**Solution: choosing the pressure that gives HfTiO4 (Pmn2_1) its wanted volume per atom**

The task is to find the pressure at which HfTiO4 (Pmn2_1) has a volume per atom of 10.7 Å³, within 0.1 Å³. The runs use PBE in VASP. Runs can be done only at 0, 5, 10 and 20 GPa.

To begin, 0 GPa is tried, giving 11.7 Å³. The value so far is too high. Since pressure lowers the volume per atom, the next setting is 10 GPa, which gives 11.2 Å³. By a linear estimate from the last two runs, the target lies near 20.0 GPa. The closest setting available, 20 GPa, gives 10.7 Å³. The search therefore ends here, after three runs, with a result close enough to 10.7 Å³.